# Which biaxial strain in the (001) plane gives GaIn3As2P2 (Cm) the density we want

So for GaIn3As2P2 (Cm), we're looking for the biaxial strain in the (001) plane where the density comes out at 4.96 g/cm³, within 0.01 g/cm³. The runs are PET-OMAD-S, done in UPET. The choices are 0, +1.5, +3 and +4.5 %. Those are the only settings we can run.

Start with 0 %. It comes out at 5.12 g/cm³.

So far the value is too high. We know that stretching a crystal usually lowers its density. So the next setting is +3 %. It gives 4.96 g/cm³.

This one is within the tolerance. So we are finished. It took two runs.